Calculations with PET-OMat-S in UPET are used to find out at which biaxial strain in the (001) plane the volume per atom of Fe2Ni5Pt (Pmmm) equals 11.48 Å³, within 0.02 Å³. Only the following settings are available for runs: -3, -2, -1 and 0 %.

The run at 0 % comes first and gives 11.73 Å³. Here stretching a crystal usually gives it more volume. With the value so far too high, that places the next run at -1 %, and the result there is 11.62 Å³. If the value changes linearly, the target lies at about -2.3 %. So we take -2 %, the nearest setting, and find 11.48 Å³. We have reached the target of 11.48 Å³ within the tolerance, which ends the search.